At which biaxial strain in the (001) plane does HfTiSi4 (F222) reach a volume per atom of 15.4 Å³, within 0.1 Å³? This is determined by calculations with PBEsol in VASP. The permitted settings are -2.4, -1.2, 0, +1.2 and +2.4 %. No other values can be requested.

A first calculation at 0 % gives 14.8 Å³.

The current value is too low. Since stretching a crystal usually gives it more volume, the next setting is +2.4 %, which gives 15.4 Å³. With 15.4 Å³ at +2.4 %, the target of 15.4 Å³ is met after two runs.